We wish to identify which of 14 crystals that contain scandium comes within 0.20 g/cm³ of a density of 8.39 g/cm³. Each candidate is calculated separately in the unnamed code with PBE.

To guide the search we use the mean atomic mass, which is known for each candidate and shown in the following table.

```
candidate    structure  mean atomic mass (u)
Sc4AlGaN6         C2/m                 30.05
ScAlN2              Cm                 24.99
ScPb2BiO6         Amm2                 76.43
Lu3ScS4          Pm-3m                 87.26
YSc2Al3N6           Cm                 28.65
ScNbPb2O6         Pmm2                 64.83
ScAlN2              C2                 24.99
ScAl2InN4         P3m1                 33.72
MgSc2PbO6        P-6m2                 41.74
YScSiGeO7           P1                 31.51
Sc3Al2N5        I4/mmm                 25.89
Y2Sc3InN6           Pm                 42.63
Sc2AlGaInN5         Cm                 37.15
Sc2Mn2N3Cl3      P-6m2                 34.82
```

For crystals that contain scandium, earlier results suggest a simple rule: where the mean atomic mass is higher, the density is mostly higher as well. We let this rule guide the search.

1. For the first run we choose ScNbPb2O6, and obtain 7.41 g/cm³.
2. The result falls short of the target. Following the rule of thumb, we move to a higher mean atomic mass and calculate ScPb2BiO6, whose mean atomic mass is 76.43 u. The result is 8.36 g/cm³.

Its value matches the target of 8.39 g/cm³ within the tolerance, so this crystal is the one we sought.